**GaCuW2O8 (P2): finding the right biaxial strain in the (100) plane for a target density**

Take GaCuW2O8 (P2). Which biaxial strain in the (100) plane gives it a density of 7.66 g/cm³, to within 0.01 g/cm³? We'll find out by running CHGNet 0.3.0 in the chgnet package. Runs are possible at -1.5, -0.75, 0, +0.75 and +1.5 %. That's the full list.

We start at 0 %. That gives 7.71 g/cm³.

Our value is too high. Because stretching a crystal usually lowers its density, the next step is +1.5 %. It gives 7.61 g/cm³.

A linear estimate from the last two runs says about +0.75 %. Closest available is +0.75 %. It gives 7.66 g/cm³.

This one is within the tolerance. So we are finished. It took three runs.

The table below lists every run so far, in order.

| strain (%) | density (g/cm³) |
|---|---|
| 0 | 7.71 |
| 1.5 | 7.61 |
| 0.75 | 7.66 |